Screening crystals that contain niobium for a target mean nearest-neighbour distance

The search covers 11 crystals that contain niobium and looks for a mean nearest-neighbour distance of 2.826 Å within 0.030 Å. Each candidate is calculated in turn with r2SCAN in the unnamed plane-wave code. Each candidate is listed with its known mean atomic mass:

| candidate | structure | mean atomic mass (u) |
|---|---|---|
| TiNbAl4 | Amm2 | 41.45 |
| NbRh | NiAs type | 97.91 |
| Nb2W | P-3m1 | 123.22 |
| Nb2V2CN3 | P4mm | 42.72 |
| NbMo3 | Cmmm | 95.19 |
| Nb4O5 | P4_2/nmc | 50.18 |
| Nb3In | Pm-3n | 98.38 |
| TiTaNb2C4 | P4mm | 57.83 |
| HfNbMo2N4 | P3m1 | 64.92 |
| Li3NbS4 | P-43m | 30.25 |
| Nb2Mo3 | I4/mmm | 94.73 |

Earlier results for crystals that contain niobium indicate that those with a higher mean atomic mass mostly have a larger mean nearest-neighbour distance, and the search uses this. The search starts with NbMo3, whose mean nearest-neighbour distance comes out as 2.719 Å. Next, with a higher mean atomic mass: NbRh (97.91 u), giving 2.625 Å. The step to NbRh led away from the target, which shows that mean atomic mass is only a rough guide. The search proceeds. Next, with a higher mean atomic mass: Nb2W (123.22 u), giving 2.810 Å. This crystal is the one sought, and the search ends.